Using GPAW with PBE+D3, we search for the share of Te replaced by S at which the effective electron mass of Sb2Te3 (single layer) comes to 0.126 mₑ within 0.005 mₑ. Before these calculations, all structures were relaxed with PBE. We can run calculations at 0, 16.7, 41.7, 75 and 100 %, and at no other settings.

The first run, at 75 %, gives 0.198 mₑ.

The result lies above the target. To learn which way to go, we add a run at 41.7 %, which gives 0.148 mₑ.

A linear estimate through the two most recent results points to about 27 %. At 16.7 %, the nearest setting available, we get 0.123 mₑ.

Since this lies within the tolerance, no further runs are needed.